This section identifies which of 14 crystals that contain sulfur has an effective electron mass of 0.39 mₑ, within 0.02 mₑ. We calculated candidates one by one with LDA in Elk. Before these calculations, the structures were relaxed with PBE+D3(BJ).

Earlier calculations provide the minimum direct gap for all candidates. The table lists them.

| candidate | minimum direct gap (eV) |
|---|---|
| MoS2 (P6_3/mmc) | 1.70 |
| HfSnS4 (P-3m1) | 1.44 |
| GaInS2 (R3m) | 0.70 |
| MoSeS (P-6m2) | 0.91 |
| HfSn3Se6S2 (P3m1) | 0.76 |
| HfS2 (CdI2 type) | 1.63 |
| WSeS (P6_3mc) | 1.70 |
| Al2SeS (P-6m2) | 2.18 |
| GaInS2 (P6_3mc) | 0.75 |
| PtSnS4 (P-3m1) | 1.20 |
| SnS2 (CdI2 type) | 1.46 |
| WMoTeS3 (P3m1) | 1.24 |
| In2SeS (P6_3mc) | 0.35 |
| Al4Se3S (P3m1) | 2.01 |

The choice of candidates followed a trend from earlier results for crystals that contain sulfur. In these, the minimum direct gap and the effective electron mass mostly rise together.

Al2SeS was calculated first. It gives 0.49 mₑ. The result exceeds the target. Al4Se3S, with its smaller minimum direct gap of 2.01 eV, gives 0.68 mₑ. The result for Al4Se3S runs against the expected trend. So the minimum direct gap does not fully determine the outcome. To lower the result, we chose PtSnS4, whose minimum direct gap is smaller (1.20 eV). This gives 0.39 mₑ. This is the crystal that was sought.